**Which pressure sets the minimum direct gap of WMoSe2S2 (P-6m2) to a given value**

Question: at what pressure does the minimum direct gap of WMoSe2S2 (P-6m2) reach 0.90 eV, within 0.02 eV? I answered this with PBE+D3(BJ) calculations in GPAW 26.7.0. The setting can only take the values 0, 2, 4, 6 and 8 GPa.

First run, at 0 GPa: 0.67 eV. Too low at the extreme setting means the remaining settings are all on one side. The next run uses 4 GPa and returns 0.84 eV. A straight line through the last two runs hits the target at about 5.4 GPa. The nearest available setting is 6 GPa, which gives 0.91 eV. This meets the target within the tolerance. Total: three runs.

For reference, here are the runs in the sequence they were done.

| pressure (GPa) | minimum direct gap (eV) |
|---|---|
| 0 | 0.67 |
| 4 | 0.84 |
| 6 | 0.91 |